# MgO (rock salt): finding the right biaxial strain in the (111) plane for a target static permittivity

Task: tune the biaxial strain in the (111) plane until MgO (rock salt) has a static permittivity of 11.1, within 0.2. All runs are PBE in Quantum ESPRESSO. The available settings are limited to -2.4, -1.2, 0, +1.2 and +2.4 %, and the answer must be sought among these.

Starting point +1.2 %, result 11.9. That is too high, and one run doesn't show which way to go, so we tried 0 % next. It gives 11.1. That is within the tolerance, so the search stops here after two runs.